**Finding the right pressure for a target Fermi velocity of YTlAu2 (Heusler)**

We want to find the pressure at which YTlAu2 (Heusler) has a Fermi velocity of 8.57 ×10⁵ m/s, to within 0.01 ×10⁵ m/s. The calculations use WC in FLEUR MaX-R8.1. For the structures, we relied on a prior relaxation with r2SCAN. Only the settings 0, 0.5, 1 and 1.5 GPa can actually be computed here.

Starting at 0 GPa, we obtain 8.46 ×10⁵ m/s. We started at the edge of the range and landed too low. From here the search can only go one way, so we try 1 GPa. This gives 8.53 ×10⁵ m/s. Drawing a straight line through the last two results, we expect the target at about 1.57 GPa. At 1.5 GPa, the nearest setting we can use, the result is 8.57 ×10⁵ m/s. That meets the target, so we stop after three runs.